We want the strain along [0001] under uniaxial stress at which the uniaxial stress of Mg5ZnTe6 (P-31m) comes to 1.6 GPa, give or take 0.2 GPa. Calculations with HSE06 in the unnamed code should tell us. For this study, runs are limited to -2, -1, +1 and +2 %, with nothing in between.

First up is -2 %, giving -1.7 GPa. So far the result is too low. We know that more stretching needs more tensile stress, so that points to -1 % as the next setting. It gives -0.9 GPa. A linear estimate from the last two points puts the target near +2.1 %, so we run the closest setting, +2 %, and get 1.7 GPa. The search ends here, since this is within the tolerance. Total: three runs.